**Selecting among sheets that contain tin by their ionisation energies**

Among 10 sheets that contain tin, I look for an ionisation energy of 5.3 eV within 0.1 eV. Each candidate is calculated in turn with LDA in Quantum ESPRESSO. The geometries come from an earlier relaxation with rev-vdW-DF2, not from the method used for the properties.

The table gives the band gap of every candidate, as obtained in earlier calculations.

```
candidate          form  band gap (eV)
CdSnCl4        2 layers          2.769
GeSnSe2        2 layers          0.745
SnBiSbTe4  single layer          0.650
SnPbO2         4 layers          0.859
GeSnTe2    single layer          0.709
PtSnSe4    single layer          0.719
SnO            2 layers          1.166
Sn2TeSe    single layer          0.343
GeSnO2     single layer          1.702
GeSnS2     single layer          0.949
```

Since earlier results for sheets that contain tin mostly pair a larger band gap with a higher ionisation energy, I use the band gap to pick which candidate to try.

PtSnSe4 is calculated first and gives 5.7 eV. Since the value is too high, the next candidate should have a smaller band gap. I take Sn2TeSe (0.343 eV), which yields 4.3 eV. Drawing a straight line through the two most recent results, I place the target at a band gap of about 0.612 eV. Among those left, SnBiSbTe4 (0.650 eV) lies nearest and gives 5.2 eV. This crystal matches the target of 5.3 eV within the tolerance, so it is the one I was looking for. The search took three runs.